The density of NaI (rock salt) depends on the pressure, and the task is to find the setting at which it equals 4.226 g/cm³ within 0.030 g/cm³. All calculations use PBE in SIESTA. Only the settings 0, 1, 2, 3 and 4 GPa are available for the runs.

As a starting point, a run at 0 GPa yields 3.584 g/cm³.

So far the value is too low. Since pressure raises the density, the next setting should lie on the side that corrects this, and 1 GPa was chosen. It gave 3.791 g/cm³.

A linear estimate from the last two points puts the target at roughly 3.1 GPa. The next run is therefore made at 3 GPa, the nearest available setting, and gives 4.112 g/cm³.

A straight line through the last two results reaches the target at about 3.7 GPa. The nearest available setting is 4 GPa, which gives 4.245 g/cm³.

The result of 4.245 g/cm³ at 4 GPa is within the tolerance, and 4 GPa is taken as the answer. In all, four runs were needed.

Each of the runs mentioned above is listed in the table that follows, in the order of calculation.

| pressure (GPa) | density (g/cm³) |
|---|---|
| 0 | 3.584 |
| 1 | 3.791 |
| 3 | 4.112 |
| 4 | 4.245 |